## NaSrIn2 (Heusler): setting the maximum zone-centre phonon frequency without LO shift by means of the strain along [110] under uniaxial stress

A search was made for the strain along [110] under uniaxial stress at which the maximum zone-centre phonon frequency without LO shift of NaSrIn2 (Heusler) equals 143 cm⁻¹ to within 1 cm⁻¹, using PET-OMat-S as implemented in UPET 0.3.1. Only the settings -2.4, -1.6, -0.8 and 0 % can be examined, as the runs are restricted to these values.

Starting at −2.4 %, the calculation gives 151 cm⁻¹.

With the first run placed at one end of the range of settings and its result too high, the remaining candidates all lay on one side, and the following run, at −1.6 %, gave 147 cm⁻¹.

A straight line through the last two results reaches the target at about −0.80 %. The nearest available setting is −0.8 %, which gives 143 cm⁻¹.

This is close enough to the target of 143 cm⁻¹, and the search ended after three runs.